# Target linear thermal expansion coefficient at 300 K search in crystals of space group P4/mmm

Which of 11 crystals of space group P4/mmm has a linear thermal expansion coefficient at 300 K of 9.53 ×10⁻⁶/K, within 1.00 ×10⁻⁶/K? The linear thermal expansion coefficient at 300 K is calculated with r2SCAN in VASP, one candidate at a time.

From earlier calculations, each candidate has a known shear modulus:

\begin{tabular}{lr}
\hline
candidate & shear modulus (GPa) \\
\hline
CaCdF4 & 39 \\
K2PdCl4 & 9 \\
MnFe & 164 \\
TaRh & 87 \\
SrAuO2 & 49 \\
TiAlN2 & 197 \\
K2PtCl4 & 9 \\
VGa & 74 \\
K2NiCl4 & 10 \\
TaPd & 78 \\
CaPbF4 & 33 \\
\hline
\end{tabular}

Earlier results for crystals of space group P4/mmm show that those with a higher shear modulus mostly have a smaller linear thermal expansion coefficient at 300 K. This guides the choice. First up: SrAuO2, with a linear thermal expansion coefficient at 300 K of 17.29 ×10⁻⁶/K. Too high. Turning to a higher shear modulus, the next candidate is TaRh (87 GPa), which gives 8.12 ×10⁻⁶/K. From the last two results, a straight line points to a shear modulus near 81 GPa. Running TaPd, at 78 GPa, gives 8.36 ×10⁻⁶/K. With the value too low, VGa is tried next for its lower shear modulus of 74 GPa. Result: 9.84 ×10⁻⁶/K. This is the crystal that was looked for. It meets 9.53 ×10⁻⁶/K, and the search needed four runs.